Which of 12 crystals that contain zinc has a mean nearest-neighbour distance of 2.6464 Å, within 0.0200 Å? To answer this, candidates are calculated one after another using PET-OMAD-S+D3(BJ) in UPET.

The table below lists the known mean atomic mass of each candidate.

\begin{tabular}{lr}
\hline
candidate & mean atomic mass (u) \\
\hline
Zn5Te3Se2 (I-4m2) & 86.8 \\
Zn2BrN (P3m1) & 56.2 \\
ZnCd3Se4 (Pm) & 89.8 \\
MgZnTe2 (P3m1) & 86.2 \\
ZnHgS2 (P3m1) & 82.5 \\
Zn2SeS (P-4m2) & 60.4 \\
ZnO (zinc blende) & 40.7 \\
BaZn2As2 (Pnma) & 83.6 \\
Zn2Hg3Te4Se (R3m) & 132.2 \\
MgZnCd2Se4 (Amm2) & 78.8 \\
Li2Zn2AsP (P-4m2) & 41.8 \\
CdZnS2 (P-4m2) & 60.5 \\
\hline
\end{tabular}

Previous results show a tendency, within crystals that contain zinc, for a higher mean atomic mass to go with a larger mean nearest-neighbour distance. This informs the order in which candidates are examined.

A first calculation, for ZnO, returns 1.9595 Å. The result lies below the target. The next choice, Zn2Hg3Te4Se, has a higher mean atomic mass of 132.2 u and gives 2.6445 Å. This is the crystal that was sought, and the search ends here.